The aim is to find, among 11 point defects in crystals that contain molybdenum, one whose substitution energy comes to 1.228 eV, within 0.100 eV. I ran r2SCAN+rVV10 in VASP 6.6.1 for one candidate at a time.

Here are the candidates with their change in volume per atom, as found in earlier calculations:

```
candidate   crystal structure                      defect  change in volume (%)
TiMoTe2S2               P-6m2  In-doped, cell of 24 atoms                  4.42
Mo2Te3S                  P3m1  As-doped, cell of 24 atoms                 -1.51
W3MoTe4Se4                 Pm  Cl-doped, cell of 24 atoms                 -1.71
MoTe2                P6_3/mmc  Li-doped, cell of 24 atoms                  1.83
Nb2WMoS8                 Pmm2  Ta-doped, cell of 24 atoms                  0.22
NbMoSe3S                 P3m1  In-doped, cell of 36 atoms                  2.30
WMo3Te7Se                P3m1  Cr-doped, cell of 48 atoms                 -0.33
TaWMo2Se8               P-6m2  Cr-doped, cell of 36 atoms                 -0.53
NbMoTeSe3                P3m1  Sc-doped, cell of 24 atoms                  1.47
WMoSi3Ge                 P4mm  Sn-doped, cell of 24 atoms                  2.86
MoPI                   P6_3mc   S-doped, cell of 24 atoms                 -1.56
```

Earlier results show that, among point defects in crystals that contain molybdenum, a larger change in volume per atom mostly goes with a higher substitution energy. This guided which candidate I tried next.

For the first candidate, Sn-doped WMoSi3Ge, I obtained 1.817 eV. The result was above the target, so the next run was In-doped NbMoSe3S, with its smaller change in volume per atom of 2.30 %. It gave 3.681 eV. The result for In-doped NbMoSe3S moved away from the target, against the rule of thumb, so the change in volume per atom is not all that counts here. I carried on with the search regardless. Since the result was too high, the next candidate needed a smaller change in volume per atom. I chose Cr-doped TaWMo2Se8, with -0.53 %, and got 1.196 eV. Since this result is within the tolerance, I stopped here. This is the crystal the search was for.